We want to find the biaxial strain in the (0001) plane at which the volume per atom of SiSn (R3m) comes to 26.93 Å³, to within 0.07 Å³, and use GFN1-xTB calculations in tblite for this purpose. The calculations can only be run at the following settings: -3, -2, -1 and 0 %.

At -1 %, the starting point, the result is 27.14 Å³.

Our current result is too high. We know from physics that stretching a crystal usually gives it more volume. This points to -2 % as the next setting, and the calculation gives 26.80 Å³.

No setting meets the tolerance. The target of 26.93 Å³ falls between the results for the neighbouring settings -2 % and -1 %, and there is no setting between these two to try. Of the two, -2 % comes closer, giving 26.80 Å³. Interpolating linearly, we would expect the target near -1.6 %.